### Search among crystals that contain oxygen for a target minimum direct gap

From 12 crystals that contain oxygen, a crystal with a minimum direct gap of 1.88 eV, within 0.10 eV, is to be found. Candidates are calculated singly with r2SCAN+D3(BJ) in GPAW 26.7.0.

The table below lists the formation energy of every candidate, as obtained in earlier calculations.

```
candidate     structure  formation energy (eV/atom)
Hg4TeSO8             P2                       -0.87
ScHO2            P2_1/m                       -2.83
TiAs2O6F2         P-3m1                       -1.99
MgSn3O4            Pmm2                       -1.66
RbBe2BO3F2          R32                       -3.02
MgTiO3             P4mm                       -2.98
MgSn3O4            P4mm                       -1.65
MgGeO3              R-3                       -2.40
ZnO         zinc blende                       -1.63
ScHO2          P6_3/mmc                       -2.78
BaO           rock salt                       -2.77
Cd2SO4             P2/c                       -1.29
```

The choice is guided by a trend seen in earlier results for crystals that contain oxygen: as the formation energy rises, the minimum direct gap mostly falls. For Cd2SO4, the first candidate, the minimum direct gap comes out as 2.91 eV. The result is too high. Hg4TeSO8, whose formation energy is higher at -0.87 eV/atom, follows and gives 1.92 eV. With two runs made in total, this crystal is identified as the one sought.